**Candidates among crystals of space group R3m that contain sulfur for a specified band gap**

The aim is to find, among 14 crystals of space group R3m that contain sulfur, a crystal with a band gap of 2.183 eV, to within 0.200 eV. Each candidate is calculated in turn with HSE06 in VASP. Before these calculations, all structures were relaxed with PBEsol.

For guidance, here is the mean atomic mass of each candidate, known beforehand.

```
candidate   mean atomic mass (u)
Cd5Se4S                     91.0
Mg2TeS                      52.1
PtPbTeS                    140.5
GeSnTeS                     87.8
CsS3I                       71.2
MgZn2BeS4                   36.5
Al8C4SO3                    21.5
Mg2Zn3SeS4                  45.2
Hg2TeS                     140.2
MgSO                        24.1
MgS                         28.2
Pb7Se3S4                   129.7
Mg4HgSe4S                   64.6
BeCdSeS                     58.1
```

Among crystals of space group R3m that contain sulfur, a higher mean atomic mass has mostly gone with a smaller band gap in earlier results. This guides which candidate I try next.

The search begins with MgZn2BeS4, with a band gap of 3.996 eV. The result is above the target. Next is GeSnTeS, whose mean atomic mass is higher at 87.8 u. It gives 0.387 eV. The linear estimate from the last two runs is a mean atomic mass near 62.3 u. The closest remaining candidate is Mg4HgSe4S, at 64.6 u. It gives 1.750 eV. A straight line through the last two results puts the target at a mean atomic mass of about 57.2 u. Of those left, BeCdSeS comes nearest (58.1 u), and it gives 2.114 eV. The result is close enough to 2.183 eV. I take this crystal as the answer.